**Mean nearest-neighbour distance of Zr2TiC (P6_3/mmc) as a function of biaxial strain in the (0001) plane**

The question addressed here is which biaxial strain in the (0001) plane gives Zr2TiC (P6_3/mmc) a mean nearest-neighbour distance of 2.4769 Å, with a tolerance of 0.0010 Å. The answer is obtained from PBEsol calculations in VASP. The set of admissible settings is restricted to -1.6, -0.8, 0, +0.8 and +1.6 %.

Starting at -0.8 %, the value obtained is 2.4708 Å. With the value too low, the relation that stretching a crystal usually moves its atoms apart determines the side on which to continue. The run at +0.8 % returns 2.4820 Å. On a linear estimate from the last two runs, the target lies near +0.07 %. The closest setting available is 0 %, and the result there is 2.4763 Å. This value agrees with the target of 2.4769 Å within the tolerance, so no further run is required.